### In-plane stress of Ge3SnSe4 (C2/m) as a function of biaxial strain in the (001) plane

We search for the biaxial strain in the (001) plane that brings the in-plane stress of Ge3SnSe4 (C2/m) to -0.61 GPa within 0.10 GPa, using WC in SIESTA 5.4.2. We can run calculations only at -1, -0.5, +0.5 and +1 %.

A first calculation at -1 % returns -1.26 GPa.

The current result is too low, and more stretching needs more tensile stress. The search therefore tries +0.5 % next and obtains 0.57 GPa.

The linear estimate from the last two runs puts the target near -0.47 %. We run the closest setting, -0.5 %, and get -0.61 GPa.

This is close enough to -0.61 GPa to meet the tolerance, so no further runs follow.